### Finding the biaxial strain in the (10-10) plane that gives Ag5Sn (R32) the wanted mean nearest-neighbour distance

We seek the biaxial strain in the (10-10) plane at which Ag5Sn (R32) attains a mean nearest-neighbour distance of 2.84 Å to within 0.01 Å, determining it through r2SCAN+D3(BJ)-ATM calculations in the unnamed plane-wave code. In practice this question can only be addressed at 0, +1.2, +2.4 and +3.6 %, since these are the only settings at which runs are possible.

At 0 %, the initial calculation yields 2.93 Å.

A value that is too high at the very end of the range leaves only the settings on one side to be tried, and the search accordingly moved to +1.2 %, where the result was 2.90 Å.

A linear estimate based on the two latest runs gives roughly +3.6 %, and the calculation at the closest available setting, +3.6 %, returns 2.84 Å.

This value is within the tolerance of the target, so no further runs were needed, and the search was complete after three runs.

For reference, the table below lists every run discussed so far, arranged in the sequence in which it was performed.

| strain (%) | mean nearest-neighbour distance (Å) |
|---|---|
| 0 | 2.93 |
| 1.2 | 2.90 |
| 3.6 | 2.84 |